This search looks among 14 films that contain cadmium for one with a band gap of 2.181 eV, within 0.100 eV. Candidates are calculated one by one with r2SCAN in the unnamed plane-wave code. The mean nearest-neighbour distance of every candidate is known from earlier calculations. We list them below.

\begin{tabular}{lrrr}
\hline
candidate & crystal structure & film & mean nearest-neighbour distance (Å) \\
\hline
Zn2Cd3Se2S3(11-20) & R3m & 4.0 Å & 2.3741 \\
Hf4CdAu(110) & – & 9 Å, Cd at the surface & 2.8685 \\
Cd5SeS4(11-20) & R3m & 6.2 Å & 2.4990 \\
MgCdSeS(11-20) & P3m1 & 4.2 Å & 2.4303 \\
MgCdHg3S5(100) & Imm2 & 4.1 Å & 2.4434 \\
HfCdO3(11-20) & R3c & 8.3 Å & 2.0504 \\
Ba2CdAs2(100) & Cmc2\_1 & 6.8 Å & 2.8613 \\
Cd4PbS5(010) & C2/m & 7.8 Å & 2.5541 \\
Cd3Cl2F4(111) & – & 10 Å, Cl at the surface & 2.3694 \\
ThLa2Cd6(11-20) & – & 8 Å, La at the surface & 3.0368 \\
Be3CdSeS3(11-20) & R3m & 5.4 Å & 2.1379 \\
CdHgTeSe(11-20) & P3m1 & 4.6 Å & 2.6234 \\
ZnCdTe2(11-20) & P3m1 & 8.8 Å & 2.6547 \\
ZnCd4Te4Se(100) & I-4m2 & 6.7 Å & 2.6933 \\
\hline
\end{tabular}

For films that contain cadmium, earlier results link the mean nearest-neighbour distance and the band gap. A larger mean nearest-neighbour distance mostly means a smaller band gap. The choice of candidates follows this rule.

The first candidate is Cd4PbS5(010). Its band gap comes out at 1.189 eV.

This is too low, so the next candidate has a smaller mean nearest-neighbour distance: Zn2Cd3Se2S3(11-20), with 2.3741 Å. It gives 2.617 eV.

Joining the last two results by a straight line points to a mean nearest-neighbour distance near 2.4291 Å. MgCdSeS(11-20) is nearest among those left, with 2.4303 Å, and gives 3.256 eV.

This goes against the rule of thumb. MgCdSeS(11-20) moved the result away from the target, so other factors besides the mean nearest-neighbour distance matter. The search continues. Since the value is too high, we move to a larger mean nearest-neighbour distance. The candidate is Cd5SeS4(11-20) (2.4990 Å), which gives 2.094 eV.

This matches the target of 2.181 eV. The search stops with this crystal.